Selecting among crystals of space group P-4m2 by elastic constant C11

Which of 15 crystals of space group P-4m2 has an elastic constant C11 of 102.66 GPa, within 10.00 GPa? We answer this by calculating the elastic constant C11 of one candidate after another with PET-OMat-S in UPET. The volume per atom of each candidate is known from earlier calculations and is listed below.

| candidate | volume per atom (Å³) |
|---|---|
| Sc2Co3Ru3C2 | 12.40 |
| Li2FeCoAs2 | 14.51 |
| Mn3Al2Co3 | 12.20 |
| TiAl2GaAs4 | 24.01 |
| Mn3Fe3Sn2N2 | 12.14 |
| FeCoN2 | 9.51 |
| VFeNi3Pt3 | 13.15 |
| FeNi3Pt4 | 13.30 |
| Hf2NiPtGe2 | 18.19 |
| Y2AlInN4 | 15.23 |
| MnCoNi3Pt3 | 13.09 |
| MnFeNi4Pd2 | 12.44 |
| Sc3Ta3Cd2 | 20.24 |
| Zn4TeSeS2 | 23.24 |
| Hf4TiSi2GeO16 | 11.54 |

For crystals of space group P-4m2, earlier results indicate that the elastic constant C11 is mostly lower where the volume per atom is larger. This trend guides the search.

For Hf2NiPtGe2, the first candidate, the elastic constant C11 comes out as 231.19 GPa.

The value is too high. We therefore turn to TiAl2GaAs4, whose volume per atom is larger at 24.01 Å³, and obtain 103.09 GPa.

The search is thus complete after two runs, with this crystal as the result.